### The isotropic strain at which PbS (rock salt) reaches a target band gap

The task: find the isotropic strain at which PbS (rock salt) has a band gap of 0.21 eV, to within 0.02 eV. We compute with PBE in the unnamed code. Runs are possible at -3, -2.5, -1.5, -1, -0.5, 0, +0.5, +1, +1.5, +2, +2.5 and +3 %, and at no other setting.

The search begins at +3 %, which gives 0.74 eV. The run at the extreme setting returns a value above the target. This leaves settings on one side only, and the next candidate there is +2 %. It yields 0.67 eV.

A straight line through the last two runs reaches the target at about −4.57 %. The nearest available setting, −3 %, gives 0.15 eV. Through the last two results, a straight line hits the target near −2.42 %. At −2.5 %, the nearest setting we can use, we get 0.21 eV. We accept this result, since it falls within the tolerance around the target 0.21 eV. The search ends after four runs.